Searching crystals that contain zinc for a given band gap

I have 15 crystals that contain zinc to choose from and want one with a band gap of 1.113 eV, within 0.080 eV. The band gap is calculated with PBEsol in Quantum ESPRESSO 7.5, candidate by candidate.

Earlier calculations give the mean nearest-neighbour distance of each candidate, listed in the table below.

```
candidate        structure  mean nearest-neighbour distance (Å)
La2Zn3Ni2Pd2Ge3      P-3m1                               2.6454
Mg3Zn2CdS6            P3m1                               2.3884
MgZn                 Fd-3m                               2.8099
ZnFe2S4             spinel                               2.2572
Zn3Cd2Te4Se            R3m                               2.6307
Zn2Ga2O5          P6_3/mmc                               1.9466
MgZn7O8              Fm-3m                               2.1249
HfTi3ZnAu               Cm                               2.7639
Mg2Zn5CdO8              P1                               1.9792
MgZn3Hg2S6              Cm                               2.3746
Mn3ZnO7                R-3                               1.8741
K2CaZnF6            P4/mmm                               2.2225
Zr3TiZn8               R3m                               2.6793
ZnCd2Te3                Pm                               2.7063
ZnCd2SeS2             Imm2                               2.4099
```

Earlier results for crystals that contain zinc show that those with a larger mean nearest-neighbour distance mostly have a smaller band gap. I use this to guide my choice.

The first candidate is La2Zn3Ni2Pd2Ge3. Its band gap comes out as 0.000 eV. The value falls short of the target, so I move to MgZn3Hg2S6, whose mean nearest-neighbour distance of 2.3746 Å is smaller. The calculation gives 0.863 eV. The linear estimate from the last two results is a mean nearest-neighbour distance of about 2.2962 Å. Among the remaining crystals, ZnFe2S4 with 2.2572 Å is nearest, and its result is 0.000 eV. The rule of thumb fails for ZnFe2S4: its result lies further from the target. So the mean nearest-neighbour distance is only part of the picture, and I keep searching. Since the value is too low, I choose a crystal with a smaller mean nearest-neighbour distance, namely Zn2Ga2O5 at 1.9466 Å. Its result is 1.143 eV. So this is the crystal the search was after, and I stop here.